Sought: the strain along [110] under uniaxial stress at which LiPb (CsCl type) has a density of 8.324 g/cm³, within 0.009 g/cm³. Calculated with PBEsol in VASP. The available settings are limited to -3.6, -2.4, -1.2 and 0 %.

The first run, at -1.2 %, gives 8.299 g/cm³. So far the result is too low, and because stretching a crystal usually lowers its density, the search moves to -3.6 %: 8.391 g/cm³. By a straight line through the last two runs, the target lies near -1.9 %. At -2.4 %, the nearest available setting, the result is 8.344 g/cm³. The search ends without a match. The results for -2.4 % and -1.2 %, which are neighbours, bracket 8.324 g/cm³, yet both fall outside the tolerance. The closest is -2.4 % at 8.344 g/cm³, and linear interpolation puts the target near -1.9 %.